## A search among crystals that contain vanadium for a chosen linear thermal expansion coefficient at 300 K

PBEsol calculations in VASP 6.6.1, done one candidate at a time, are used to find which of 8 crystals that contain vanadium has a linear thermal expansion coefficient at 300 K within 0.1 ×10⁻⁶/K of 8.6 ×10⁻⁶/K.

For each candidate, the formation energy is available from earlier calculations:

```
candidate,formation energy (eV/atom)
V2Ga (I4/mmm),-0.232
NbV2B6 (R-3m),-0.761
V2Sn (I4/mmm),-0.127
V2Al (I4/mmm),-0.184
V2In (I4/mmm),0.014
VB2 (P6/mmm),-0.797
VCoSi (half-Heusler),-0.612
VMn (CsCl type),-0.330
```

We can use a trend from earlier results for crystals that contain vanadium: those with a higher formation energy mostly show a larger linear thermal expansion coefficient at 300 K. The first candidate is VCoSi, and its linear thermal expansion coefficient at 300 K comes out as 6.2 ×10⁻⁶/K. The result is too low. Going to a higher formation energy leads us to V2In (formation energy 0.014 eV/atom), with a result of 8.6 ×10⁻⁶/K. This meets the target: V2In has 8.6 ×10⁻⁶/K, found in two runs.